The mean nearest-neighbour distance of AgGaS2 (I-42d) depends on the biaxial strain in the (001) plane. Using PBE in VASP 6.6.1, we search for the setting that brings it to 2.3878 Å, within 0.0010 Å. Calculations can be carried out only at the following settings: -2, -1, 0, +1 and +2 %.

At 0 %, the calculation yields 2.3783 Å. The value obtained so far is too low. Since stretching a crystal usually moves its atoms apart, the next run uses +2 %, which gives 2.3884 Å. Since this is within the tolerance, the search is complete.